The aim is to find, among 11 crystals that contain selenium, one with a longitudinal speed of sound of 2.77 km/s, to within 0.07 km/s. The longitudinal speed of sound is calculated with MACE-MPA-0 in MACE 0.3.16, one candidate at a time. The mean atomic mass of each candidate is already known and is listed below.

| candidate | structure | mean atomic mass (u) |
|---|---|---|
| Be3CdTe3Se | Pmm2 | 75.2 |
| Hg5Se2S3 | R3m | 125.7 |
| In2CdTe2Se2 | Ama2 | 107.9 |
| ZnAu2SiSe2S2 | C2 | 88.7 |
| TiNbSe4 | Pmn2_1 | 76.1 |
| Zr2Sn2SeS7 | Cm | 60.3 |
| Ca4SeCI2 | C2/m | 63.1 |
| AgTeSe2 | I4/mmm | 98.4 |
| Ge2Sn2Te3Se | Cm | 105.6 |
| WSeO6 | Fm-3m | 44.9 |
| MnSnSe3 | R3 | 82.1 |

Among crystals that contain selenium, a higher mean atomic mass has mostly gone with a lower longitudinal speed of sound in earlier results. The choice follows this.

The first candidate is MnSnSe3, with a longitudinal speed of sound of 3.12 km/s. That is too high. The next candidate has a higher mean atomic mass: ZnAu2SiSe2S2 (88.7 u), which gives 3.12 km/s. Above target. Next is AgTeSe2, whose mean atomic mass is higher, at 98.4 u. It returns 3.61 km/s. The rule of thumb fails for AgTeSe2, whose result lies further from the target. The mean atomic mass is not the only factor. The search goes on. As the value is above the target, In2CdTe2Se2 is chosen next for its higher mean atomic mass of 107.9 u. It yields 2.79 km/s. The search ends with this crystal, which meets the target after four runs.